At which thickness of a film with (100) faces does the band gap of Sc2Al2InN5 (C2/m) come to 0.469 eV, within 0.020 eV? Calculations with PBEsol in Quantum ESPRESSO are used to answer this. No runs can be made at settings other than 4.4, 8.8, 13.2 and 17.6 Å.

At 4.4 Å, the first calculation gives 0.000 eV. Starting from an extreme setting gave a value that is too low. That leaves settings on one side only, and the next run, with 13.2 Å, gives 0.398 eV. The last step went the right way but not far enough, so the next run is at 17.6 Å. It gives 0.482 eV. The result lies close enough to the target of 0.469 eV, so no further run is needed.